The task is to find the biaxial strain in its plane that gives Bi4Te3Se3 (single layer) an electron affinity of 4.836 eV, to within 0.020 eV. The runs use RPBE in PySCF. Before these calculations, the crystal structures had been relaxed with PBE. Calculations are available only at the following settings: 0, +0.75, +1.5 and +2.25 %.

A first calculation at 0 % yields 4.508 eV. Starting at an extreme setting gave a value below the target. The remaining candidates therefore all lie on one side, and +1.5 % is tried next. The result is 4.724 eV. The linear estimate from the last two runs is about +2.28 %. We take +2.25 %, the nearest setting available, and obtain 4.824 eV. Here the result meets the tolerance, and the search ends.